## Finding the share of Ti replaced by Hf that gives TiO2 (P4_2/mnm) a chosen lattice parameter c

The lattice parameter c of TiO2 (P4_2/mnm) should come to 3.22 Å, within 0.01 Å. The question is which share of Ti replaced by Hf achieves this. Runs with MACE-MPA-0+D3(BJ) in MACE are used to find out. Only 0, 25, 50, 75 and 100 % can be used. Other settings are not available for runs.

At 75 %, the first calculation gives 3.15 Å. Too low so far. To find the direction, the next run is at 50 %. The result is 3.09 Å. The value moved away from the target. So the search turns round, to 100 %. The result is 3.22 Å. That is close enough to 3.22 Å. No further runs are needed.